For VW2Si6 (Immm), we vary the pressure until the volume per atom matches 12.276 Å³ to within 0.040 Å³, calculated with PBEsol in VASP 6.6.1. Runs can be carried out only at 0, 4, 8, 12 and 16 GPa, with no intermediate settings.

We start at 4 GPa and obtain 12.870 Å³. The value obtained so far is too high. It is known that pressure lowers the volume per atom, so the search moves to 12 GPa and obtains 12.463 Å³. A linear estimate from the last two points places the target near 15.7 GPa. We run the closest setting, 16 GPa, and obtain 12.283 Å³. This value falls inside the tolerance, which concludes the search.